The pressure at which TaNbS5 (Imma) reaches the change in volume per atom I was after

For TaNbS5 (Imma), I searched for the pressure that sets its change in volume per atom to −0.62 %, within 0.09 %, using PBE in VASP 6.6.1. Only the following settings could be computed: 0.5, 1, 1.5 and 2 GPa.

My first run, at 2 GPa, gives −2.56 %. Because I had started at an extreme setting and fallen short, there was only one direction left to go. I moved to 1 GPa and obtained −1.32 %. A straight line through the last two runs reaches the target at about 0.44 GPa. The nearest setting available is 0.5 GPa, and it gives −0.67 %. Since this is within the tolerance, there was no need for another run.